# Picking a crystal with a given band gap from crystals that contain oxygen

Goal: among 9 crystals that contain oxygen, find one whose band gap is 3.9 eV, allowing 0.1 eV either way. We run HSE03 in VASP for one candidate at a time. The crystal structures had been relaxed with PBEsol before these calculations.

Known mean atomic mass of the candidates:

```
candidate    structure  mean atomic mass (u)
HfCd2SnO6           R3                  61.8
Gd2SeO2          P-3m1                  85.1
CdO        zinc blende                  64.2
HfSnPb2O6         I4mm                  80.8
MgH2SO5           C2/c                  15.4
TiSi2SnO8        P-4m2                  29.2
ZrHfO4          P2_1/c                  55.6
NaIO3            P2_13                  39.6
VIn2PO8           Amm2                  36.6
```

For crystals that contain oxygen, earlier results suggest that the mean atomic mass and the band gap tend to move in opposite directions: a higher mean atomic mass mostly means a smaller band gap. That guides which candidate to try.

We start with MgH2SO5, which gives 7.4 eV. That is too high, so we pick a crystal with a higher mean atomic mass next: HfCd2SnO6, whose mean atomic mass is 61.8 u. It gives 3.4 eV. Drawing a straight line through the last two points, the target should be near a mean atomic mass of 56.0 u. We take ZrHfO4 (55.6 u), the nearest one left, and get 5.1 eV. After three runs, the search ends without a hit. The results and the search rule point to a mean atomic mass between 55.6 u and 61.8 u for the crystal we are after, and no candidate left on the list sits there. Closest result: HfCd2SnO6, with 3.4 eV.